The runs below search 16 point defects in crystals that contain zirconium for one with a change in volume per atom of -1.5 %, within 0.1 %. Candidates are taken in turn, and each is calculated with PBE+D3(BJ) in VASP.

For each candidate, the distance to the site's neighbours is already available from earlier calculations and is collected in the table that follows.

| candidate | crystal structure | defect | mean distance to neighbours (Å) |
|---|---|---|---|
| ZrCl3 | P6_3/mcm | 16.7% Ti | 2.4614 |
| ZrTe2 | CdI2 type | I-doped, −0.75% biaxial strain in the (0001) plane, cell of 27 atoms | 2.9431 |
| Zr2TeS3 | P3m1 | 16.7% P, +3% biaxial strain in the (0001) plane | 2.5692 |
| ZrTiSn2S8 | P3m1 | Ga-doped, cell of 36 atoms | 2.4731 |
| ZrTiCl6 | P-31m | 5.56% Se | 2.4855 |
| ZrHfSe4 | P-3m1 | I-doped, cell of 36 atoms | 2.9755 |
| ZrHf2SnS8 | P2/m | Ti-doped, cell of 24 atoms | 2.4617 |
| ZrHf2Se6 | P-3m1 | In-doped, cell of 36 atoms | 2.7443 |
| ZrMoS4 | Pmmn | Hf-doped, cell of 24 atoms | 2.5277 |
| Zr2AlAsTe2 | P-4m2 | 25% Ge | 2.7820 |
| ZrHf3Se3S5 | Pm | I-doped, cell of 24 atoms | 2.9300 |
| ZrSnSeS3 | P3m1 | P-doped, cell of 24 atoms | 2.5785 |
| ZrHf3Te3Se5 | Pm | P-doped, cell of 24 atoms | 2.5489 |
| Zr2Hf2Se5S3 | P3m1 | 6.67% Cl | 2.6894 |
| ZrHf2Te3Se3 | Cm | 11.1% As | 2.6414 |
| ZrTiSe2S2 | P-3m1 | 12.5% P | 2.4333 |

The choice of candidates followed a trend seen in earlier results for point defects in crystals that contain zirconium, where a larger distance to the site's neighbours mostly comes with a larger change in volume per atom.

The first candidate is Zr2Hf2Se5S3 with 6.67% Cl, which gives -0.5 %. The result is too high. A crystal with a smaller distance to the site's neighbours is chosen next, namely P-doped ZrSnSeS3, with 2.5785 Å, and the calculation gives -0.1 %. With P-doped ZrSnSeS3, the result moved the wrong way despite the rule of thumb, so other factors besides the distance to the site's neighbours play a part. The search is continued. To bring the value down, the search turns to ZrTiSe2S2 with 12.5% P, which has a smaller distance to the site's neighbours of 2.4333 Å. Its result is -1.5 %. That result matches the target of -1.5 %, so this crystal is the one that was sought.